We want the biaxial strain in the (001) plane at which Ta2O5 (Cmmm) has a minimum direct gap of 2.65 eV, with a tolerance of 0.01 eV. Each run is a PBEsol calculation in SIESTA 5.4.2. All structures had first been relaxed with LDA. The properties were then calculated with another method. Only the following settings can be used in a run: -1.6, -0.8, 0, +0.8 and +1.6 %.

At 0 %, the first run gives 2.70 eV. The result is too high, and one point does not give a direction. A second run at -0.8 % gives 2.68 eV. A linear estimate from the last two runs puts the target near -2.00 %. We use the closest available setting, -1.6 %. It gives 2.65 eV. This lies within the tolerance around the target, and the search is complete after three runs.

All runs from this section are collected in the following table, in the order they were carried out.

| strain (%) | minimum direct gap (eV) |
|---|---|
| 0 | 2.70 |
| -0.8 | 2.68 |
| -1.6 | 2.65 |